Calculations with PET-MAD-S 1.6, carried out in UPET 0.3.1, are used to find the pressure that brings the mean nearest-neighbour distance of PtS (P4_2/mmc) to 2.303 Å, within 0.003 Å. Calculations are available only at the following settings: 0, 4, 8 and 16 GPa.

At 0 GPa, the starting point, the result is 2.321 Å.

At this point the value is too high. From physics, pressure usually brings the atoms closer together, so 4 GPa comes next, with a result of 2.301 Å.

The run at 4 GPa gives 2.301 Å, which meets the target. In total two runs were needed.